For Sc4AlN5 (R-3m), I searched for the biaxial strain in the (0001) plane that sets its mean nearest-neighbour distance to 2.1629 Å, within 0.0020 Å, using PBE in Quantum ESPRESSO. Only the following settings could be computed: -3.6, -2.4, -1.2 and 0 %.

I started at 0 % and got 2.2056 Å. So far the value was too high. It is well established that stretching a crystal usually moves its atoms apart, so the next setting to try was -1.2 %, and it gave 2.1910 Å. The linear estimate from the last two runs is about -3.5 %. The nearest setting I can use is -3.6 %, which gives 2.1624 Å. That result lies within the tolerance, so three runs were all it took.